## Finding the biaxial strain in the (0001) plane that gives LiAlO2 (R-3m) a set strain normal to the plane

We want the biaxial strain in the (0001) plane at which the strain normal to the plane of LiAlO2 (R-3m) reaches 0.6 %, within 0.1 %. PBEsol calculations in VASP 6.6.1 answer this. Our data set gives results at -2.4, -1.2, +1.2 and +2.4 % only.

We begin with +2.4 %. This gives -0.6 %.

Our current result is too low. Because a crystal that is stretched in a plane usually gets thinner across it, we choose -1.2 % next. That run gives 0.3 %.

A straight line through the last two runs reaches the target at about -2.4 %. The nearest available setting is -2.4 %. It gives 0.6 %.

This is close enough. We end the search here.